A minimum direct gap of 1.5 eV, within 0.1 eV, is sought among 11 crystals of three elements. The minimum direct gap of each candidate is obtained separately from a G0W0@PBE calculation in VASP 6.6.1. All structures were first relaxed with PBEsol, and the properties were then calculated on those geometries.

The candidates are listed below together with their known mean atomic mass.

| candidate | mean atomic mass (u) |
|---|---|
| TiFeTe (half-Heusler) | 77.10 |
| ZrTiO4 (Pnc2) | 33.85 |
| WSO6 (P4mm) | 38.99 |
| ZrHfS4 (P-4m2) | 66.33 |
| Ga3InP4 (R3m) | 55.99 |
| NaCoO2 (P-3m1) | 28.48 |
| YScN2 (P3m1) | 40.47 |
| Si2CO6 (C2) | 18.24 |
| B2SbAs (P3m1) | 54.58 |
| Na3PSe4 (I-43m) | 51.98 |
| CsPbCl3 (cubic perovskite) | 89.29 |

Earlier results for crystals of three elements show that those with a higher mean atomic mass mostly have a smaller minimum direct gap, and this guides the choice of candidates. First to be calculated is ZrTiO4, which comes out at 4.8 eV. Since the result lies above the target, the next candidate should have a higher mean atomic mass. The crystal ZrHfS4, with 66.33 u, gives 1.4 eV. The value is close enough to the target of 1.5 eV, so the search ends with this crystal.